Target band gap within a set of crystals of space group R-3m that contain tellurium

Using VASP with PBE, the band gap is calculated for candidates from 11 crystals of space group R-3m that contain tellurium, one at a time, until one reaches 1.6 eV within 0.1 eV. Earlier calculations give the following values of volume per atom for the candidates.

| candidate | volume per atom (Å³) |
|---|---|
| LuTlTe2 | 34.2 |
| NaCrTe2 | 26.6 |
| Sn4Te3Se | 31.5 |
| CaZnTe2 | 28.4 |
| Cd4Te3Se | 27.5 |
| Pb8TeSeS6 | 28.4 |
| SrPbTe2 | 37.0 |
| Mn2TeS | 19.3 |
| LiGaTe2 | 25.1 |
| GaTlTe2 | 30.3 |
| KLaTe2 | 39.7 |

In earlier work on crystals of space group R-3m that contain tellurium, those with a larger volume per atom were mostly found to have a larger band gap. Candidates are picked with this in mind.

The search starts with Cd4Te3Se, which gives 0.0 eV. With the value below the target, a candidate with a larger volume per atom is needed, and KLaTe2 (39.7 Å³) gives 1.7 eV. The result is within tolerance of the target, which identifies this as the crystal sought.